**A crystal with the wanted band gap among films with (001) faces**

Here is the search for a band gap of 2.592 eV, within 0.100 eV, among 14 films with (001) faces. Each candidate was calculated in turn with r2SCAN in the unnamed plane-wave code.

From calculations done before, the mean nearest-neighbour distance of each candidate is as follows:

| candidate | crystal structure | film | mean nearest-neighbour distance (Å) |
|---|---|---|---|
| CuAsS(001) | Pnma | 10.7 Å | 2.219 |
| SrMoO4(001) | I4_1/a | 6.1 Å | 1.891 |
| AuSn4(001) | Ccce | 13.0 Å | 2.783 |
| Na2Be2O3(001) | P2_1/c | 12.3 Å | 1.778 |
| Sr2NF(001) | – | 13 Å, F at the surface | 2.560 |
| ZrTi2N3(001) | Immm | 9.3 Å | 2.097 |
| CoNiSi2(001) | P2_1 | 8.9 Å | 2.289 |
| Cu(001) | fcc | 14.3 Å | 2.509 |
| Ag2SeO4(001) | Fddd | 12.5 Å | 1.858 |
| NbGaO4(001) | P2/c | 7.4 Å | 1.888 |
| LuZrS2(001) | – | 11 Å, Zr at the surface | 2.641 |
| AgCl(001) | rock salt | 16.6 Å | 2.750 |
| Ca2PN3(001) | Cmce | 5.6 Å | 1.857 |
| TiO2(001) | rutile | 14.6 Å | 1.822 |

The guide here was a trend from earlier results for films with (001) faces, in which a larger mean nearest-neighbour distance mostly comes with a smaller band gap. I started with AuSn4(001), which gave 0.000 eV. To bring the value up, I chose ZrTi2N3(001), with a smaller mean nearest-neighbour distance of 2.097 Å, and it gave 0.000 eV. That is too low, so the next candidate needed a smaller mean nearest-neighbour distance: Na2Be2O3(001), with 1.778 Å. It gave 3.657 eV. A straight line through the last two results puts the target at a mean nearest-neighbour distance of about 1.871 Å. Of the candidates left, Ag2SeO4(001) comes nearest (1.858 Å), and it gave 1.140 eV. A linear estimate from the last two results gives a mean nearest-neighbour distance of about 1.812 Å. The nearest candidate still left was TiO2(001) (1.822 Å), which gave 2.602 eV. Since this is within the tolerance, this crystal is the answer, found after five runs.